Which of 13 crystals of three elements has a bulk modulus of 131.1 GPa within 8.0 GPa? Bulk modulus is calculated one candidate at a time with SevenNet-l3i5 in SevenNet 0.13.0. The mean nearest-neighbour distance of the candidates, from earlier calculations:

| candidate | structure | mean nearest-neighbour distance (Å) |
|---|---|---|
| ZnIn2O4 | spinel | 2.103 |
| Ta6AuPd | Pm-3 | 2.684 |
| TiCoSi4 | Amm2 | 2.405 |
| MnCoB2 | P2_1/m | 1.957 |
| TiNiSi2 | P4/mmm | 2.580 |
| Ru2AsP | Pmc2_1 | 2.309 |
| Rb6Br5Cl | C2/m | 3.578 |
| TaMoN2 | P-3m1 | 2.230 |
| La3ScO6 | R3 | 2.231 |
| BaTiO3 | R3m | 2.061 |
| Al4CuRu | R-3m | 2.525 |
| MnCdTe2 | P312 | 2.936 |
| TaSbO5 | C2/m | 1.948 |

Among crystals of three elements, those with a larger mean nearest-neighbour distance have mostly had a lower bulk modulus in earlier results, which guides the search.

The first candidate, ZnIn2O4, gives 140.9 GPa.

The result is too high, which points to a larger mean nearest-neighbour distance. The next candidate is therefore TaMoN2, with a mean nearest-neighbour distance of 2.230 Å, and it gives 237.5 GPa.

The result for TaMoN2 runs against the rule of thumb, showing that more than mean nearest-neighbour distance matters. The search continues. Since the value exceeds the target, the next candidate should have a larger mean nearest-neighbour distance. This is MnCdTe2, at 2.936 Å, which yields 45.6 GPa.

Linear estimate: mean nearest-neighbour distance of about 2.621 Å. Closest remaining candidate TiNiSi2 (2.580 Å) gives 128.0 GPa.

TiNiSi2 meets the target with 128.0 GPa, after four runs.